The task was to find a crystal with an ionisation energy of 5.34 eV, within 0.09 eV, among 12 films that contain scandium. Calculations used PBEsol in the unnamed code, one crystal after another. Earlier calculations gave the band gap of each candidate. The table lists them.

| candidate | crystal structure | film | band gap (eV) |
|---|---|---|---|
| ScAlIn2N4(010) | Cm | 5.1 Å | 1.0 |
| YSc2InN4(100) | I-4m2 | 6.9 Å | 0.9 |
| ScInS2(11-20) | P6_3/mmc | 3.7 Å | 1.9 |
| YSc3InN5(110) | I4mm | 6.9 Å | 0.9 |
| ScZrTaO6(100) | P4_2nm | 7.2 Å | 3.3 |
| ScAlN2(110) | P4/mmm | 15.0 Å | 1.1 |
| ScZnGaO4(11-20) | R3m | 4.9 Å | 2.5 |
| Sc5Al5In10Sb4N16(010) | – | 8 Å, Sb at the surface | 0.9 |
| ScGa2InN4(11-20) | P3m1 | 8.4 Å | 1.3 |
| Sc2Tl5Bi3Te10(11-20) | – | 11 Å, Sc at the surface | 0.5 |
| ScZnInO4(11-20) | R3m | 6.8 Å | 1.9 |
| Sc3In2N5(110) | C2/m | 9.1 Å | 0.7 |

We relied on a trend seen in films that contain scandium. Where the band gap was larger, the ionisation energy was mostly higher too. The next candidate was picked on that basis. A first calculation on ScAlN2(110) gave an ionisation energy of 3.67 eV. This was too low. We picked ScZnGaO4(11-20), with a larger band gap of 2.5 eV. The result was 5.83 eV. The result was above the target. We chose ScInS2(11-20), whose band gap was smaller at 1.9 eV. It gave 5.39 eV. That was within the tolerance, so this crystal was the one sought. No more crystals were tried.